### Finding the biaxial strain in the (0001) plane that sets the in-plane stress of Mg2PCl (R3m)

We wish to know the biaxial strain in the (0001) plane at which the in-plane stress of Mg2PCl (R3m) comes to 2.072 GPa, give or take 0.200 GPa. Calculations with MACE-MPA-0, carried out in MACE, will settle the question. We are restricted to the settings -2.4, -1.2, +1.2 and +2.4 %, since runs are possible at these and at no others.

The first run, at +1.2 %, gives 1.104 GPa.
It is known that more stretching needs more tensile stress. With the present result too low, that points us towards +2.4 %, and the calculation there gives 2.153 GPa.
This lies within the tolerance, so we are finished after two runs.